Locating the biaxial strain in the (001) plane that yields a desired Poisson's ratio for AlGa2BN4 (P-42m)

Using Quantum ESPRESSO with PBEsol, we search for the biaxial strain in the (001) plane that brings the Poisson's ratio of AlGa2BN4 (P-42m) to 0.236 within 0.001. The accessible settings are restricted to 0, +0.75, +1.5 and +2.25 %.

We start at 0 % and obtain 0.244. The opening run at the edge of the range produced a value that is too high. With one side excluded, the search continues at +0.75 %, which yields 0.239. From a straight line through the last two runs, the target lies near +1.20 %. Running at the nearest setting, +1.5 %, yields 0.234. The target of 0.236 lies between the results for the neighbouring settings +0.75 % and +1.5 %, but neither is within the tolerance. The closest is +1.5 %, with 0.234. Linear interpolation between the two places the target at about +1.20 %.